Task: find the strain along [001] under uniaxial stress at which the density of ReBiO4 (Cmcm) reaches 9.78 g/cm³, within 0.01 g/cm³. Calculations with LDA in VASP answer this. Calculations can be set up at -3, -2, -1 and 0 % and at no other settings.

At 0 %, the result is 9.73 g/cm³. Stretching a crystal usually lowers its density. As the value is too low, −2 % is the next setting to try. It gives 9.83 g/cm³. From a straight line through the last two points, the target lies near −1.0 %. At −1 %, the nearest setting, the result is 9.78 g/cm³. That meets the target within the tolerance. The search stops here after three runs.